Identifying a crystal with a chosen elastic constant C11 among crystals of two elements

This search targets an elastic constant C11 of 227.4 GPa, within 10.0 GPa, among 11 crystals of two elements. Each candidate is calculated separately with MACE-MPA-0 in MACE. Below, each candidate is given with its mean nearest-neighbour distance from prior calculations.

<table>
<tr><th>candidate</th><th>mean nearest-neighbour distance (Å)</th></tr>
<tr><td>CuIr (P-3m1)</td><td>2.6151</td></tr>
<tr><td>LuHg (CsCl type)</td><td>3.1581</td></tr>
<tr><td>LaZn (CsCl type)</td><td>3.2592</td></tr>
<tr><td>CdS (rock salt)</td><td>2.7530</td></tr>
<tr><td>TaN (WC type)</td><td>2.2265</td></tr>
<tr><td>NbO2 (rutile)</td><td>2.0248</td></tr>
<tr><td>BaB6 (Pm-3m)</td><td>1.9353</td></tr>
<tr><td>PtSi (CsCl type)</td><td>2.6590</td></tr>
<tr><td>AgAu (P4/mmm)</td><td>2.9318</td></tr>
<tr><td>Ni3Ag2 (R-3m)</td><td>2.5507</td></tr>
<tr><td>Fe5Ni4 (I4/mmm)</td><td>2.5123</td></tr>
</table>

Earlier results for crystals of two elements show that a larger mean nearest-neighbour distance mostly goes with a lower elastic constant C11, which guides the choice of candidates.

The first candidate is AgAu, with an elastic constant C11 of 145.1 GPa. This is too low, so a crystal with a smaller mean nearest-neighbour distance follows: CdS, with 2.7530 Å. It gives 113.3 GPa. CdS departs from the rule of thumb, as its result lies further from the target. Factors beyond mean nearest-neighbour distance play a role. To raise the result, the search moves to a smaller mean nearest-neighbour distance with Fe5Ni4 (2.5123 Å), which gives 269.4 GPa. A linear estimate from the last two results places the target near a mean nearest-neighbour distance of 2.5771 Å. The closest remaining candidate, Ni3Ag2 at 2.5507 Å, yields 229.8 GPa. The search concludes with this crystal, which matches the target.